We want to find, among 10 crystals that contain barium, one with an effective electron mass of 0.655 mₑ, give or take 0.020 mₑ. I calculate the effective electron mass with PBE in VASP for one candidate after the other.

We already have the band gap of each candidate from earlier calculations. I have listed them here:

| candidate | structure | band gap (eV) |
|---|---|---|
| Ba2MgF6 | P-3m1 | 5.157 |
| Ba2SeO | P4/mmm | 1.478 |
| BaCaTi2O6 | Amm2 | 2.257 |
| BaLiBi | P-6m2 | 0.358 |
| BaCaZnN2 | Cmcm | 0.732 |
| BaHfAl2O6 | Imm2 | 3.896 |
| BaCNClO | P2_1/m | 5.404 |
| Ba3Sn2O7 | I4/mmm | 1.626 |
| Ba4Zr3SnO12 | P4/mmm | 2.500 |
| BaSrZr2O6 | Imm2 | 3.455 |

What helps here is that, for crystals that contain barium, earlier results show a larger band gap mostly going with a larger effective electron mass. I picked candidates on that basis.

First came Ba4Zr3SnO12. Its effective electron mass came out at 0.580 mₑ.

That is too low, so the next candidate has a larger band gap: BaHfAl2O6, with 3.896 eV. It gave 1.579 mₑ.

Too high, so the search moved to a smaller band gap. The next candidate, BaSrZr2O6 with 3.455 eV, gave 0.668 mₑ.

Since that is close enough to 0.655 mₑ, this crystal is the one the search was meant to find, and the search ends after three runs.